For MgZn4CdO6 (P2/m), which biaxial strain in the (001) plane gives a mean nearest-neighbour distance of 2.1525 Å, to within 0.0010 Å? Calculations with MACE-MPA-0, run in MACE 0.3.16, will tell us. The runs are restricted to -1.6, -0.8, 0, +0.8 and +1.6 %, and no other settings can be used.

Starting at 0 %, we obtain 2.1642 Å. The value so far is too high. Since stretching a crystal usually moves its atoms apart, the next setting should be −0.8 %, which gives 2.1587 Å.

From a straight line through the two most recent points, the target lies near −1.70 %. At −1.6 %, the nearest available setting, the result is 2.1529 Å. The target of 2.1525 Å is met within the tolerance, and the search ends here.